Determination of the strain along [100] under uniaxial stress that yields a prescribed band gap in Ta2O5 (Pmmn)

A sequence of runs with PBEsol in GPAW is carried out to identify the strain along [100] under uniaxial stress at which the band gap of Ta2O5 (Pmmn) equals 2.060 eV within 0.005 eV. The settings considered here are restricted to -1, -0.5, 0, +0.5 and +1 %.

At 0 %, a value of 2.107 eV is obtained.

Since the value is too high and the direction of change is not yet known, a second calculation is carried out at +1 %, yielding 2.063 eV.

With this value, the target of 2.060 eV is met within the tolerance, so the search was ended after two runs.